Search for the share of Te replaced by S that gives ZnTe (zinc blende) a target maximum zone-centre vibration frequency

At which share of Te replaced by S does ZnTe (zinc blende) have a maximum zone-centre vibration frequency of 258 cm⁻¹? A deviation of up to 5 cm⁻¹ is accepted. The search uses PBEsol calculations run in VASP. Calculations can be performed at 0, 25, 50, 75 and 100 % and at no other setting.

The search starts at 100 %. The result is 323 cm⁻¹. Step one took the extreme setting. The value came out too high. This leaves settings on a single side. 50 % is chosen next. The result is 273 cm⁻¹. Drawing a straight line through the last two runs puts the target at about 35 %. The run is made at 25 %, as close as possible. It gives 261 cm⁻¹. This matches the target of 258 cm⁻¹ closely enough. The search ends.